Calculations with PBEsol in GPAW 26.7.0 are used to answer one question: at which strain along [11-20] under uniaxial stress does ZnCoTe2 (P-3m1) reach a uniaxial stress of 1.1 GPa, within 0.1 GPa? Only a fixed set of settings can be run: -1.5, -0.75, +0.75 and +1.5 %.

The search begins at +0.75 %, and this run gives 0.5 GPa. Here the result is too low. Since more stretching needs more tensile stress, we can tell where to look rather than guess. The next run uses +1.5 %, and it yields 1.1 GPa. The result lies within the tolerance, so no further runs are needed.